**Worked example: searching films that contain aluminium for a target ionisation energy**

Let us find, among 12 films that contain aluminium, one whose ionisation energy is 5.45 eV within 0.04 eV. We calculate the candidates one by one with HSE06@PBE in GPAW. All crystal structures were first relaxed with PBEsol, and the calculations were then done on those structures.

For each candidate, the band gap is known from earlier calculations and is shown in the table.

| candidate | crystal structure | film | band gap (eV) |
|---|---|---|---|
| Al4Ga2Bi3Sb3(11-20) | – | 9 Å, Bi at the surface | 1.00 |
| AlIn2As3(11-20) | P3m1 | 8.4 Å | 1.73 |
| Al2GaAs3(100) | I-4m2 | 8.0 Å | 1.75 |
| AlAs(11-20) | wurtzite | 10.0 Å | 2.21 |
| AlInO3(11-20) | R3m | 9.7 Å | 2.96 |
| AlIn2P3(100) | I-4m2 | 8.1 Å | 1.95 |
| AlGa2As3(010) | Imm2 | 12.1 Å | 1.50 |
| Al2SbAs(11-20) | P3m1 | 10.4 Å | 1.57 |
| GaAl3N4(010) | Cm | 4.7 Å | 3.07 |
| Al5As2P3(100) | Imm2 | 3.9 Å | 2.86 |
| AlGaInAs3(100) | – | 8 Å, As at the surface | 1.61 |
| AlGa3As2P2(010) | Cm | 7.9 Å | 1.78 |

This trend holds for films that contain aluminium in earlier results: a larger band gap mostly comes with a higher ionisation energy. It helps us decide which candidate to try.

First up is Al2SbAs(11-20), with a result of 5.31 eV.

Since the result is too low, Al2GaAs3(100) comes next. Its band gap of 1.75 eV is larger. The calculation gives 5.63 eV.

The last two results define a straight line that meets the target at a band gap of around 1.65 eV. The nearest remaining crystal is AlGaInAs3(100) (1.61 eV), which gives 5.36 eV.

A straight line through the last two results puts the target at a band gap of about 1.66 eV. Of the remaining candidates, AlIn2As3(11-20) comes nearest (1.73 eV), and it gives 5.43 eV.

That matches the target of 5.45 eV, so the search ends with this crystal.